My aim was to find the pressure for which the mean nearest-neighbour distance of Si2GeSnC2 (Imm2) comes to 2.016 Å with an accuracy of 0.002 Å. I did this with PET-OMAD-S in UPET. The settings available to me were 0, 3, 6 and 9 GPa, and no others.

My first run, at 9 GPa, gave 1.991 Å.

Because pressure usually brings the atoms closer together, and my value was too low, I tried 6 GPa next and obtained 2.003 Å.

A linear estimate from the last two runs put the target at about 2.8 GPa. I could not use that value exactly, so I ran 3 GPa instead and obtained 2.015 Å.

The result is within the tolerance, which ended the search after three runs.

Here are all the runs described above, in the order in which I carried them out.

| pressure (GPa) | mean nearest-neighbour distance (Å) |
|---|---|
| 9 | 1.991 |
| 6 | 2.003 |
| 3 | 2.015 |